Biaxial strain in the (10-10) plane as a means to set the minimum direct gap of AlGaIn2O6 (R3)

We determine, with PBEsol in the unnamed plane-wave code, the biaxial strain in the (10-10) plane at which AlGaIn2O6 (R3) attains a minimum direct gap of 1.69 eV to within 0.03 eV. The accessible settings are restricted to 0, +1.5, +3 and +4.5 %.

We begin at +1.5 % and obtain 2.14 eV. Too high, but the trend is not yet known. A second run at +4.5 % yields 1.69 eV. With this result within tolerance, the search for 1.69 eV ends.